The task is to find the thickness of a hydrogen-capped film with (110) faces at which Si (diamond) has an electron affinity of 3.721 eV, to within 0.020 eV, using calculations with PBEsol in GPAW 26.7.0. Only 5.8, 7.7, 9.6 and 11.5 Å are available as settings for the runs, and any answer must be chosen from among them.

Our first run is at 7.7 Å, and it comes out at 3.625 eV.

The value lies below the target. Since one run does not show the direction, we try 9.6 Å next, which gives 3.731 eV. This lies within the tolerance of the target, so the search ends here.